Among 14 crystals that contain gallium, the one with an elastic constant C44 of 117.6 GPa, within 4.0 GPa, was sought. The elastic constant C44 was calculated for one candidate at a time with PET-OMat-S in UPET 0.3.1.

Values of the volume per atom, obtained in earlier calculations, are available for all candidates and are listed below.

| candidate | volume per atom (Å³) |
|---|---|
| GaB5As3P3 (P3m1) | 14.1 |
| GaHgRe2 (P4/mmm) | 16.5 |
| Ga3InN4 (P4/mmm) | 10.7 |
| AlGa2SbP2 (P3m1) | 23.6 |
| GaAlAs2 (P3m1) | 23.7 |
| NbGa2Ru (I-4m2) | 15.5 |
| LaMgGa (P-62m) | 25.7 |
| GaCuS2 (P4/mmm) | 16.0 |
| Al2GaP3 (I-4m2) | 20.9 |
| AlGaIn2N4 (P3m1) | 13.6 |
| AlGaPt (R-3m) | 17.8 |
| Ga3In3Sb2As4 (P3m1) | 28.9 |
| Ga6Sb3As2P (P3m1) | 26.3 |
| Li3GaIn (R3m) | 17.2 |

The selection was guided by earlier results for crystals that contain gallium, in which a larger volume per atom is mostly accompanied by a lower elastic constant C44. A value of 61.4 GPa was obtained for the first candidate, Al2GaP3. A crystal with a smaller volume per atom was needed after this low value, and Ga3InN4, at 10.7 Å³, was calculated, giving 137.2 GPa. Drawing a straight line through the last two results gives a volume per atom of about 13.3 Å³. Calculation of AlGaIn2N4, the nearest remaining candidate at 13.6 Å³, yielded 62.1 GPa. The search was concluded without a match. On the basis of the results obtained and the rule by which the search was guided, the sought crystal would be expected to have a volume per atom between 10.7 Å³ and 13.6 Å³, but none of the remaining untried candidates falls in that range. The closest value found was that of Ga3InN4, at 137.2 GPa.